The aim was to find which of 11 crystals with the half-Heusler structure had an effective electron mass of 2.233 mₑ, within 0.080 mₑ. The effective electron mass was calculated with r2SCAN in GPAW, one candidate at a time. Values of the minimum direct gap, taken from earlier calculations, were available for all candidates and are listed below.

\begin{tabular}{lr}
\hline
candidate & minimum direct gap (eV) \\
\hline
TiOsTe & 0.9 \\
ZrCoAs & 2.2 \\
TiRuTe & 1.7 \\
HfPtGe & 1.6 \\
NbFeP & 1.4 \\
TiCoAs & 2.2 \\
ZrSO & 1.9 \\
ScPtSb & 1.1 \\
LiAlSn & 1.5 \\
TiCoSb & 1.9 \\
TiCoBi & 1.8 \\
\hline
\end{tabular}

Since earlier results for crystals with the half-Heusler structure had mostly paired a larger minimum direct gap with a larger effective electron mass, this relation was used to pick the next candidate.

1. Calculation began with TiCoSb, whose effective electron mass came out at 2.023 mₑ.
2. The result fell short of the target, and ZrCoAs, whose minimum direct gap was 2.2 eV, was chosen for its larger minimum direct gap. It gave 2.246 mₑ.

The result matched the target of 2.233 mₑ within the tolerance, so this crystal was the one sought.